The task was to set the biaxial strain in the (010) plane so that InAg2Sn (Cmmm) had a strain normal to the plane of -0.95 %, within 0.20 %. Calculations with PBE in SIESTA answered it. The answer had to come from runs at -2, -1, +1 and +2 %. Those were the only settings allowed.

A first run at -1 % came out at 0.87 %. So far the result was too high. It is known that a crystal that is stretched in a plane usually gets thinner across it. That pointed to +1 % as the next setting. The run gave -0.99 %.

With -0.99 % at +1 %, the target was met. In total we made two runs. By interpolation, exactly -0.95 % corresponded to about +0.96 %.